Which of 10 crystals with the antifluorite structure has a minimum optical phonon frequency of 129.21 cm⁻¹, within 3.00 cm⁻¹? The minimum optical phonon frequency is calculated with PBEsol in VASP for one candidate at a time.

For each candidate, the mean nearest-neighbour distance is known from earlier calculations and is given below.

| candidate | mean nearest-neighbour distance (Å) |
|---|---|
| Zn2Au | 2.595 |
| Al2Au | 2.599 |
| Mg2Pd | 2.706 |
| Sr2Si | 3.268 |
| Fe2Ni | 2.337 |
| In2Ag | 2.843 |
| Na2Se | 2.933 |
| Hf2Ni | 2.650 |
| Ag2Ru | 2.644 |
| Ca2Pb | 3.260 |

Within crystals with the antifluorite structure, earlier results link a larger mean nearest-neighbour distance to a smaller value of minimum optical phonon frequency in most cases. The candidates are chosen accordingly.

For Mg2Pd, the first candidate, the calculation gives 195.92 cm⁻¹.

The result lies above the target. The search therefore moves to Ca2Pb, whose mean nearest-neighbour distance is larger at 3.260 Å, and obtains 127.66 cm⁻¹.

With this result the search for a crystal matching 129.21 cm⁻¹ is complete.